Which pressure gives LaP (rock salt) a mean nearest-neighbour distance of 2.967 Å, within 0.004 Å? Each run is a PBEsol calculation in VASP 6.6.1. Runs are limited to 0, 2, 4, 6 and 8 GPa.

Run 1 at 0 GPa yields 2.988 Å. Current value: too high. It is known that pressure usually brings the atoms closer together. This points to 2 GPa as the next setting, and it gives 2.964 Å.

This is within the tolerance, so the search ends. Interpolated, the setting for exactly 2.967 Å is about 1.75 GPa.